Question: which of 12 crystals of three elements has a minimum direct gap of 2.705 eV, within 0.100 eV? The minimum direct gap is calculated with LDA in CP2K, one candidate at a time. The crystal structures were relaxed beforehand with PBE+D3(BJ).

For all candidates, the mean atomic mass is already available:

<table>
<tr><th>candidate</th><th>structure</th><th>mean atomic mass (u)</th></tr>
<tr><td>GaInSe2</td><td>Pm</td><td>85.6</td></tr>
<tr><td>GaInS2</td><td>R3m</td><td>62.2</td></tr>
<tr><td>MgSnO2</td><td>P2_1/m</td><td>43.8</td></tr>
<tr><td>MgCdI4</td><td>C2/m</td><td>107.4</td></tr>
<tr><td>GaInSe2</td><td>P-3m1</td><td>85.6</td></tr>
<tr><td>ScHS2</td><td>Cmc2_1</td><td>27.5</td></tr>
<tr><td>AlB7N8</td><td>Amm2</td><td>13.4</td></tr>
<tr><td>Sn2SeS3</td><td>Pmc2_1</td><td>68.8</td></tr>
<tr><td>ZnGa2S4</td><td>R-3m</td><td>47.6</td></tr>
<tr><td>AlB3N4</td><td>Pmm2</td><td>14.4</td></tr>
<tr><td>AlB3N4</td><td>P-6m2</td><td>14.4</td></tr>
<tr><td>AlB3N4</td><td>Imm2</td><td>14.4</td></tr>
</table>

Since earlier results for crystals of three elements mostly pair a higher mean atomic mass with a smaller minimum direct gap, the search is guided by the mean atomic mass. Starting with AlB7N8, the calculation gives 2.819 eV. To lower the result, the next crystal has a higher mean atomic mass: AlB3N4 (Pmm2), 14.4 u, giving 2.747 eV. This is the crystal sought, and the search stops here after two runs.